We look for a crystal with an electron affinity of 2.3 eV, allowing 0.1 eV, among 9 films that contain magnesium. One candidate at a time is calculated with PBE0@PBE in GPAW 26.7.0. Before these calculations, the structures had been relaxed with another method, r2SCAN. Earlier calculations give the band gap for every candidate, as listed below.

```
candidate         crystal structure    film  band gap (eV)
Mg3SnPb2Se6(010)               C2/m  18.5 Å           1.49
Mg5Te3Se2(100)                 C2/m   9.2 Å           3.02
Mg3P2(111)                    Pn-3m   3.5 Å           2.76
Mg3Se2S(11-20)                 P3m1   6.2 Å           4.38
Mg4PBr5(10-10)                P-62m  20.4 Å           3.77
MgZnSe2(11-20)                 P3m1   6.2 Å           4.18
MgGeO2(001)                    Pnma   5.0 Å           4.75
BaMgC2O6(11-20)                R-3m  10.1 Å           6.72
MgCdSeS(11-20)                 P3m1   6.2 Å           3.88
```

For films that contain magnesium, previous results suggest a simple guide: where the band gap is larger, the electron affinity is mostly smaller. The candidates are picked with this in mind.

First calculated is Mg4PBr5(10-10), and the result is 2.7 eV.

The value is too high. A larger band gap should help, so MgGeO2(001) (4.75 eV) is next. Its result is 2.3 eV.

That is within the tolerance of the target, and this crystal is the one we wanted.